We searched for the strain along [100] under uniaxial stress that gave YAl2Ga4InN8 (Pm) a band gap of 1.477 eV, within 0.007 eV. The calculations used PBEsol in VASP 6.6.1. The available settings were -2.4, -1.2, 0, +1.2 and +2.4 %. No others could be used.

First we tried 0 %. That gave 1.447 eV.
The result fell short. We needed a second point, so we ran at −2.4 %. The value was 1.504 eV.
From the last two runs, a straight line gave about −1.3 %. We took −1.2 %, the closest available. It gave 1.478 eV.
The result was close enough to the target of 1.477 eV. The search ended after three runs.